At which strain along [001] under uniaxial stress does the volume per atom of ZrHf2TiO8 (Cm) reach 13.594 Å³, within 0.010 Å³? We answer this with PET-OMat-S calculations in UPET 0.3.1. Only the settings -1.5, 0, +1.5 and +3 % can be computed, and the search is restricted to them.

A first run at 0 % yields 13.657 Å³. Setting -1.5 % is tried next and gives 13.600 Å³. The choice follows from the last result being too high, since stretching a crystal usually gives it more volume. The result is close enough to 13.594 Å³, and no further runs are needed.